The task is to find the thickness of a film with (110) faces at which AlP (zinc blende) has an electron affinity of 4.35 eV, to within 0.04 eV. The electron affinity is calculated with PBE in VASP 6.6.1. Calculations can only be carried out at the following settings: 3.9, 7.8, 11.7 and 15.6 Å.

The first run, at 3.9 Å, gives 3.75 eV.

Next comes 7.8 Å, which gives 4.34 eV. It is chosen because the first run, made at the extreme setting, gave a value that was too low, so only settings on the opposite side are left to try. No more runs are needed, since this result is within the tolerance of the target.